Searching crystals that contain magnesium for a chosen formation energy

We are looking for a crystal with a formation energy of -0.914 eV/atom, within 0.090 eV/atom, among 10 crystals that contain magnesium. The formation energy of each candidate is calculated with PBE in GPAW, one by one. Here is the known mean atomic mass for each candidate:

| candidate | structure | mean atomic mass (u) |
|---|---|---|
| LiMgAlF6 | P312 | 19.14 |
| CaMgSn2 | P4/mmm | 75.45 |
| MgHfOs2C4 | P4mm | 78.91 |
| Mg2CdSb2 | P-3m1 | 80.91 |
| CaMgSO | Pmmm | 28.11 |
| Mg4AgBi2Sb3 | Pm | 98.83 |
| Mg4CoO5 | Immm | 23.61 |
| Mg4Cd2Te3Se2S | Cm | 74.57 |
| Lu4MgZnPd2 | R-3m | 125.30 |
| Mg2CdCo3O6 | P3m1 | 36.15 |

Past results for crystals that contain magnesium point the way, since a higher mean atomic mass in these crystals has mostly come with a higher formation energy.

1. We start with MgHfOs2C4, which comes out at 0.358 eV/atom.
2. The value lies above the target. A crystal with a lower mean atomic mass should help, so Mg2CdCo3O6 (36.15 u) is next, giving -1.286 eV/atom.
3. That is too low, so the next pick has a higher mean atomic mass: Mg4Cd2Te3Se2S, at 74.57 u. It gives -0.877 eV/atom.

With -0.877 eV/atom, Mg4Cd2Te3Se2S is within range of -0.914 eV/atom, and the search ends after three runs.